At what strain along [0001] under uniaxial stress does the volume per atom of NaY2FeO6 (R-3) reach 11.79 Å³, within 0.02 Å³? Calculations with r2SCAN in VASP answer this. Runs are possible only at -1.5, 0, +1.5 and +3 %.

The first run, at 0 %, gives 11.63 Å³.

So far the result is too low. We know that stretching a crystal usually gives it more volume. That points to +3 %, which gives 11.93 Å³.

The linear estimate from the last two runs is about +1.6 %. We take +1.5 %, the nearest available, and obtain 11.78 Å³.

That is within the tolerance, so no further run is needed. Total: three runs.

The following table gathers the runs above in the order made.

| strain (%) | volume per atom (Å³) |
|---|---|
| 0 | 11.63 |
| 3 | 11.93 |
| 1.5 | 11.78 |